We want the biaxial strain in the (001) plane at which LaNi2As2 (P4/nmm) has a density of 7.88 g/cm³, within 0.01 g/cm³. To find it, runs are made with PBE in VASP. Calculations can be run only at the following settings: -3.6, -2.4, -1.2 and 0 %.

At 0 %, the starting point, the result is 7.79 g/cm³.
The value so far is too low. Since stretching a crystal usually lowers its density, the next setting to try is -1.2 %, which gives 7.88 g/cm³.
This is within the tolerance of the target, and the search is complete.